Calculations with HSEsol, run in VASP, are used to find the strain along the line at right angles to a shortest lattice vector under uniaxial stress at which AlCuTe2 (single layer) has a band gap of 1.66 eV to within 0.03 eV. Before the calculations, the structures were relaxed using PBEsol. The choice of setting is confined to 0, +1.5, +3 and +6 %.

A first run at 0 % yields 1.99 eV. The first run used a setting at one end of the available range, and its value was too high. Only settings on one side therefore remain, and the next is +3 %, which gives 1.67 eV. The search ends at +3 %: 1.67 eV, within tolerance, after two runs.